This section locates, by PBEsol calculations in the unnamed plane-wave code, the strain along [001] under uniaxial stress for which the c-axis Drude plasma energy of IrO2 (rutile) equals 3.198 eV within 0.020 eV. Calculations are available only at -3, -1.5, 0, +1.5 and +3 %.

A first run at +3 % returns 3.315 eV. At the extreme setting the first result was too high, which leaves settings on one side only. The next run, at 0 %, gave 3.231 eV.

A straight line through the two most recent points meets the target near −1.2 %. The run at −1.5 %, the nearest possible setting, yields 3.144 eV. Neither −1.5 % nor 0 % reaches 3.198 eV within the tolerance, although the two neighbouring settings bracket it. A linear fit through both results gives about −0.6 %. The best available setting is 0 %, with 3.231 eV.